Search over share of As replaced by P for a target lattice parameter b in GaAlAs2 (Cm)

At what share of As replaced by P does the lattice parameter b of GaAlAs2 (Cm) come to 3.9374 Å, within 0.0100 Å? To answer this, we ran calculations with PET-MAD-S 1.6 in UPET 0.3.1 at a sequence of settings. Only the settings 0, 33.3, 66.7, 83.3 and 100 % were available for runs, and no values between them have been computed.

A first run at 83.3 % yielded 3.8898 Å. Since the value was below the target and one run alone gave no indication of direction, we tried 33.3 % next and obtained 3.9637 Å. A linear estimate from the latest two points places the target at roughly 51 %, and the run at the nearest setting, 66.7 %, returned 3.9151 Å. With the neighbouring settings 33.3 % and 66.7 % bracketing the target of 3.9374 Å but neither result within the tolerance, the search concluded without success. Of the two, 66.7 % came nearest, at 3.9151 Å. Linear interpolation between them gives an estimate of about 51 %.

The runs discussed in this report are summarised below, arranged in the order in which they were performed.

| share replaced (%) | b (Å) |
|---|---|
| 83.3 | 3.8898 |
| 33.3 | 3.9637 |
| 66.7 | 3.9151 |